**Adjusting thickness of a film with (10-10) faces to reach a target band gap in CuI (wurtzite)**

This search finds the thickness of a film with (10-10) faces that brings the band gap of CuI (wurtzite) to 1.35 eV, with a tolerance of 0.02 eV. All runs were done with PBE in GPAW. For this question, the choice is limited to 3.7, 7.4, 11.1 and 14.9 Å, since those are the only settings at which runs are possible.

The first run, at 3.7 Å, gives 1.72 eV. Starting from an extreme setting, the first result was too high. Settings on that side are exhausted by definition, so we move inward to 7.4 Å. The result there is 1.53 eV. The last change helped but fell short. Pushing on to 14.9 Å yields 1.35 eV. That meets the target within the tolerance, which ends the search after three runs.